Matching a wanted minimum direct gap among crystals of three elements

Which of 12 crystals of three elements has a minimum direct gap of 0.640 eV, within 0.100 eV? To answer this, the candidates are calculated one at a time with HSE06 in VASP. These calculations start from structures relaxed with r2SCAN. The table below lists the mean atomic mass of each candidate. These values are already known.

```
candidate	structure	mean atomic mass (u)
InAlN2	Pmn2_1	42.5
CsCdCl3	cubic perovskite	70.3
MgCd2Se3	Cc	81.0
HfSiO4	P-3m1	45.1
MgAs2O6	P-42_1m	30.0
Zn3CdO4	P-4m2	46.6
Hf3GeO8	Immm	61.3
AlAgSe2	I-42d	73.2
CuSi2N3	Cmc2_1	27.0
ZnHg3Te4	P-43m	147.2
LiTaS2	P6_3/mmc	63.0
Zn2SeS	P3m1	60.4
```

Earlier results for crystals of three elements show that those with a higher mean atomic mass mostly have a smaller minimum direct gap. This guides the choice.

1. The first calculation is for CuSi2N3. Its minimum direct gap is 4.309 eV.
2. Since this is too high, ZnHg3Te4 is chosen next. Its mean atomic mass, 147.2 u, is higher. It gives 0.348 eV.
3. This lies below the target. A crystal with a lower mean atomic mass is tried next: MgCd2Se3, at 81.0 u. The result is 2.193 eV.

The search ended without a match. From the results so far and the search rule, the wanted crystal should have a mean atomic mass between 81.0 u and 147.2 u. None of the untried candidates lies in that range. The closest result was that of ZnHg3Te4, with 0.348 eV.